The band gap of Mg4TeSeS2 (P3m1) as a function of biaxial strain in the (0001) plane

At which biaxial strain in the (0001) plane does Mg4TeSeS2 (P3m1) reach a band gap of 2.902 eV, within 0.010 eV? We answer this with G0W0@PBE calculations in VASP 6.6.1. Prior to these calculations, each structure was relaxed using PBEsol. Any run has to use one of -2, 0, +1 and +2 %.

We start at 0 % and obtain 2.786 eV.
That is too low, and one run does not show which way to go, so a second run follows at +2 %. It gives 2.930 eV.
The target lies between the results at 0 % and +2 %, so the next run is at +1 %. It gives 2.864 eV.
Closest to 2.902 eV is +2 %, with 2.930 eV, but it still lies outside the tolerance, as does its neighbour in the pair +1 % and +2 %. The target lies between their results. Drawing a straight line between them, it would be met at about +1.6 %.

All runs, in the sequence in which they were carried out, are collected here.

```
strain (%)  band gap (eV)
0                   2.786
2                   2.930
1                   2.864
```